So, for Ge2TeS (Cm), we're looking for the strain along [100] under uniaxial stress where the density comes out at 5.20 g/cm³, within 0.01 g/cm³. Each run is a PBE calculation in GPAW. Our options for the calculation are -2.4, -1.2, 0, +1.2 and +2.4 %. Any answer has to be one of these.

Our first run is at +1.2 %, and it returns 5.11 g/cm³.

Here is the reasoning. The value is too low, and stretching a crystal usually lowers its density. Following that, we pick −1.2 % and get 5.20 g/cm³.

Here the result is inside the tolerance, and the search is done after two runs.